The question is which share of Al replaced by Ga gives Al3InO6 (R3) an elastic constant C33 of 317 GPa, to within 3 GPa, and it is answered by r2SCAN calculations in the unnamed plane-wave code. Here the available settings are 0, 33.3, 66.7 and 100 %, and results exist for no others.

The search opens with a run at 66.7 %, which gives 342 GPa. Since the result is too high and a single point gives no direction, a second run at 0 % is needed. It yields 382 GPa. This moved away from the target, so we turn round and try 100 %, on the other side, obtaining 317 GPa. Since this lies within the tolerance of the target value, we stop here, having made three runs in total.

For reference, all of these runs are collected in the following table in the order they were made.

<table>
<tr><th>share replaced (%)</th><th>C33 (GPa)</th></tr>
<tr><td>66.7</td><td>342</td></tr>
<tr><td>0</td><td>382</td></tr>
<tr><td>100</td><td>317</td></tr>
</table>